The goal is the strain along [010] under uniaxial stress that brings the minimum direct gap of NaSbO3 (Cmcm) to 1.05 eV, within 0.01 eV. We calculate with PBEsol in VASP 6.6.1. For this question, the data set offers runs at -2, -1, 0, +1 and +2 % and nowhere else.

Starting at 0 %, the calculation gives 1.00 eV. Too low, but one run leaves the direction unknown. We therefore run at −2 %, which yields 1.10 eV.

Drawing a straight line through the last two results, we expect the target at about −1.0 %. The run at −1 %, the nearest option, yields 1.05 eV. With this result inside the tolerance, the search is complete.